# A crystal with the wanted band gap among crystals that contain zinc

Which of these 13 crystals that contain zinc has a band gap of 3.057 eV, within 0.100 eV? I calculated the band gap one candidate at a time with PBEsol in the unnamed code. Here is the formation energy for each candidate, taken from earlier calculations.

| candidate | structure | formation energy (eV/atom) |
|---|---|---|
| ScZn2Al2InO8 | C2/m | -2.4226 |
| MgZn5Cd2O8 | P3m1 | -1.4729 |
| Zn3CdSe4 | Pmm2 | -0.6347 |
| Ca2ZnWO6 | I4/m | -2.4997 |
| TiZn3NiSiO8 | R3m | -1.9387 |
| Mn2ZnNi | P4/mmm | 0.0934 |
| ZnHg5Te6 | I222 | -0.1107 |
| MgZn2Te3 | P6_3mc | -0.5190 |
| ZnCdSn2O4 | P4/mmm | -0.9086 |
| ZnCdSi2As4 | I-4 | -0.1275 |
| ZnBe2Cd3O6 | P1 | -1.5749 |
| SrZn5 | P6/mmm | -0.2060 |
| La2ZnAg2Sn | Pc | -0.4288 |

Earlier results for crystals that contain zinc show that those with a higher formation energy mostly have a smaller band gap. That guides which candidate to try.

1. Starting with SrZn5, the calculated band gap is 0.000 eV.
2. That's too low, so next is a crystal with a lower formation energy: Ca2ZnWO6, at -2.4997 eV/atom. It gives 2.988 eV.

That is the one. Finished after two runs.